The question is which strain along [110] under uniaxial stress brings the transverse strain of K2TiCl6 (Fm-3m) to 0.186 %, within 0.040 %. Calculations with PBEsol in VASP answer it. Runs are possible only at -1.6, -0.8, +0.8 and +1.6 %.

First setting: +1.6 %. Result: −0.432 %.

The value so far is too low. It is known that a crystal that is stretched in one direction usually shrinks across it. This points to −0.8 %. The run there gave 0.212 %.

This is within the tolerance. The search ends.